Which of 10 crystals that contain tungsten has a formation energy of −0.422 eV/atom, to within 0.070 eV/atom? The formation energy is calculated with PBEsol in VASP, one candidate at a time.

Earlier calculations give the volume per atom of each candidate, as listed below.

```
candidate	structure	volume per atom (Å³)
TaW3	P4/mmm	16.114
TiAg2WO6	R3	11.427
W5Mo2N7	P-6m2	10.067
RuWO5	Amm2	12.803
Ta3Pt5W2	P4/mmm	15.569
VWO4	Pnc2	10.361
W3Mo2	I4/mmm	15.569
WSbO4	I4_1/a	12.680
NbW2Mo2	Fmm2	15.861
Ag2Pt2WMo3	Pmm2	15.276
```

Earlier results suggest a rule for crystals that contain tungsten. Those with a larger volume per atom mostly show a higher formation energy, and the next candidate is picked accordingly.

The search starts with WSbO4, whose formation energy comes out at −1.602 eV/atom. The result falls short. Choosing a larger volume per atom leads to Ta3Pt5W2 (15.569 Å³), which gives −0.464 eV/atom. Target met: Ta3Pt5W2 gives −0.464 eV/atom. The search took two runs.